**Selecting among crystals that contain titanium by longitudinal speed of sound**

Which of 10 crystals that contain titanium has a longitudinal speed of sound of 8.9 km/s, within 0.2 km/s? Calculations in the unnamed plane-wave code with PBEsol answer this, one candidate after another. The table below gives the mean nearest-neighbour distance for each candidate. These values come from earlier calculations.

| candidate | structure | mean nearest-neighbour distance (Å) |
|---|---|---|
| HfTi2TaN4 | Pmm2 | 2.1465 |
| Ti3TaCu2 | P4/mmm | 2.6933 |
| TiNb2SiC4 | P3m1 | 1.9881 |
| TiSiO4 | F-43m | 1.6535 |
| Mg4TiSiO8 | F-43m | 1.8335 |
| Ti3Al2W3 | R32 | 2.5533 |
| TiRuGe | P-62m | 2.5162 |
| TiH2 | I4/mmm | 1.8955 |
| Hf2TiCN2 | P3m1 | 2.2009 |
| TiTaNbRu3 | P4mm | 2.6549 |

Earlier results for crystals that contain titanium help here. In them, mean nearest-neighbour distance and longitudinal speed of sound mostly move in opposite directions. The choice of candidate follows from this.

The first candidate is TiNb2SiC4. Its longitudinal speed of sound comes out at 7.1 km/s. The value is too low. We therefore choose a crystal with a smaller mean nearest-neighbour distance. That crystal is TiSiO4, with 1.6535 Å. It gives 9.0 km/s. This is within the tolerance of the target. This crystal is the one we were looking for.